Goal: a volume per atom of 9.32 Å³ for LiPN2 (I-42d), within 0.01 Å³, by adjusting the strain along [100] under uniaxial stress. Calculations: r2SCAN, VASP. Runs are possible at -1, 0, +1 and +2 % and at no other settings.

First run: 0 %, result 9.27 Å³.

The result so far is too low. Since stretching a crystal usually gives it more volume, I moved to +1 %, which gives 9.32 Å³.

That is close enough to 9.32 Å³, so I ended the search here.